The question here: at what strain along [100] under uniaxial stress does the mean nearest-neighbour distance of Si7Ge3 (Cm) reach 2.356 Å, within 0.001 Å? We answer it with PET-OMAD-S calculations in UPET. Keep in mind that the runs are limited to -1.2, 0, +1.2 and +2.4 %.

The first run, at 0 %, gives 2.364 Å. We are too high at the moment. Recall that stretching a crystal usually moves its atoms apart. Following that, we try −1.2 % next, which gives 2.356 Å. This is within the tolerance, and no further runs are needed.